Consider 8 films with (010) faces that contain bromine. Using HSE06 in VASP, we calculate the ionisation energy candidate by candidate until one reaches 5.1 eV within 0.1 eV. We start from structures that had already been relaxed with PBEsol.

We start from what earlier calculations have already established, namely the band gap of each candidate, given in the table that follows.

| candidate | crystal structure | film | band gap (eV) |
|---|---|---|---|
| CdBiBrO2(010) | P2_1/m | 8.4 Å | 4.01 |
| LiAg2Br3(010) | Cmmm | 8.4 Å | 2.29 |
| SiGe3Br(010) | – | 13 Å, H-capped, Br at the surface | 0.95 |
| CsPbBr3(010) | Pnma | 6.8 Å | 4.38 |
| In2IBr(010) | Amm2 | 11.6 Å | 1.73 |
| InBr(010) | Cmcm | 12.1 Å | 1.56 |
| Sr2Ca2H7Br(010) | – | 14 Å, Br at the surface | 4.23 |
| Sr2BrCl3(010) | – | 13 Å, Br at the surface | 5.76 |

For films with (010) faces that contain bromine, earlier results indicate that band gap and ionisation energy mostly rise together: those with a larger band gap tend to have a higher ionisation energy. We let this steer the search.

1. For Sr2BrCl3(010), our first candidate, the result is 8.0 eV.
2. We are above the target and therefore move to a smaller band gap. For InBr(010), at 1.56 eV, we find 4.4 eV.
3. If the last two results are joined by a straight line, the target falls at a band gap of about 2.38 eV. The remaining candidate closest to this is LiAg2Br3(010), with 2.29 eV, and we find 5.8 eV.
4. From a linear estimate through the last two results, the target should lie at a band gap near 1.92 eV. Of the candidates still open, In2IBr(010) at 1.73 eV is nearest. It gives 5.1 eV.

The result meets the condition, so this is the crystal sought, found after four runs.